In this exercise, the biaxial strain in the (11-20) plane is varied until the strain normal to the plane of Si3Ge4Sn (P3m1) lies within 0.090 % of -0.384 %. The strain normal to the plane is calculated with GFN1-xTB in tblite. The settings that can be run are -1, -0.5, +0.5 and +1 %, and nothing in between.

A first calculation at -0.5 % yields 0.482 %.

So far the result is too high, and it is known that a crystal that is stretched in a plane usually gets thinner across it. The search therefore continues with +1 % and obtains -0.814 %.

The last two runs, joined by a straight line, point to about +0.50 %. At +0.5 %, the nearest setting available, the result is -0.413 %.

Since this is within the tolerance, no further runs are needed. In total the search took three runs.